The question was at which pressure the lattice parameter b of HfWO5 (Pmma) reached 3.8122 Å, within 0.0020 Å. We answered it with PBEsol calculations in GPAW. The answer had to come from runs at 0, 2.5, 5 and 10 GPa. Those were the only settings allowed.

First we tried 5 GPa. That gave 3.8006 Å. We had a value that was too low. The physics was clear: pressure usually shortens the lattice parameters. So 0 GPa came next. Its result was 3.8256 Å. Fitting a straight line to the last two points gave about 2.7 GPa. At 2.5 GPa, the nearest available setting, the value was 3.8129 Å. The target of 3.8122 Å was met at 2.5 GPa, with 3.8129 Å. That took three runs.

The table below lists all runs in the order they were made.

| pressure (GPa) | b (Å) |
|---|---|
| 5 | 3.8006 |
| 0 | 3.8256 |
| 2.5 | 3.8129 |